This section searches for the biaxial strain in the (0001) plane that brings the density of Ga4TeSe3 (P3m1) to 5.058 g/cm³, within 0.010 g/cm³. All runs use RPBE+D3 in GPAW. Only the settings -3, -2, -1 and 0 % are open to us for calculations.

At 0 %, our first run yields 4.953 g/cm³.
The current value is too low, and stretching a crystal usually lowers its density. The next setting is therefore -1 %. It returns 5.023 g/cm³.
Since the last step brings us closer without reaching the target, we go on to -2 %, which gives 5.096 g/cm³.
The search ends here without a setting that works. Between -2 % and -1 % the result crosses 5.058 g/cm³, but both values fall outside the tolerance. Of the two, -1 % comes closest with 5.023 g/cm³. A straight line between them hits the target at roughly -1.5 %.

Here are all the runs described above, listed from first to last:

| strain (%) | density (g/cm³) |
|---|---|
| 0 | 4.953 |
| -1 | 5.023 |
| -2 | 5.096 |